To find which of 9 films that contain gallium reaches an ionisation energy of 5.590 eV within 0.030 eV, the candidates are calculated one by one with HSE06@PBE in GPAW. Prior to the calculations reported here, each structure was relaxed with PBE.

Earlier calculations give the band gap of each candidate, as listed below.

```
candidate          crystal structure                     film  band gap (eV)
Al2GaAs2P(010)                    Cm                   10.0 Å            1.6
Ga3Sb2As(110)                      –  13 Å, As at the surface            0.8
Li3Al2GaO6(10-10)               P31m                    9.3 Å            3.7
GaPSe4(100)                      I-4                   12.0 Å            2.2
CsGaS2(001)                     C2/c                   13.8 Å            3.7
Al3Ga2As3P2(100)                Imm2                    4.0 Å            2.6
Al2GaAsN2(100)                  P2_1                   10.3 Å            2.3
GaAlN2(11-20)                   R-3m                    8.9 Å            1.4
AlGa3AsP3(010)                    Cm                    7.9 Å            2.0
```

For films that contain gallium, earlier results indicate that a larger band gap usually comes with a higher ionisation energy. The search uses this as a guide.

For Al3Ga2As3P2(100), the first candidate, the ionisation energy comes out as 6.066 eV. Next comes Al2GaAs2P(010), chosen for its smaller band gap of 1.6 eV because the last result was too high, and it yields 5.738 eV. Linear estimation from the last two results gives a band gap of about 1.1 eV. Of the remaining crystals, GaAlN2(11-20), at 1.4 eV, lies nearest, and it yields 5.578 eV. With this result inside the tolerance, the search among crystals ends after three runs.